Na2WO4 (spinel): mean nearest-neighbour distance against biaxial strain in the (001) plane

Runs in VASP 6.6.1 with PBE are used to find the biaxial strain in the (001) plane at which the mean nearest-neighbour distance of Na2WO4 (spinel) comes to 1.981 Å, to within 0.001 Å. Calculations are limited to 0, +0.8, +1.6 and +2.4 %.

The search begins at 0 %, which gives 1.985 Å.
The first run used the setting at one end of the range, and its value was too high. Only settings on one side remain, so +0.8 % is next. It gives 1.981 Å.
That meets the target of 1.981 Å within the tolerance, so no further runs are needed.